**The net spin moment per atom of Mn3Co3Pt2 (P4mm) as a function of strain along [110] under uniaxial stress**

At which strain along [110] under uniaxial stress does the net spin moment per atom of Mn3Co3Pt2 (P4mm) reach 2.001 μB, within 0.002 μB? I answer this question with calculations using LDA in SIESTA 5.4.2. The geometries come from an earlier relaxation with PBE. The available data are limited to the settings -2.4, -1.2, 0, +1.2 and +2.4 %.

A first calculation at +2.4 % yields 2.013 μB. I began at one end of the range of settings, and the result there was too high. All remaining candidates lie on the opposite side, so the second run uses 0 %. It gives 2.001 μB. The result falls within the tolerance, and two runs were enough to reach it.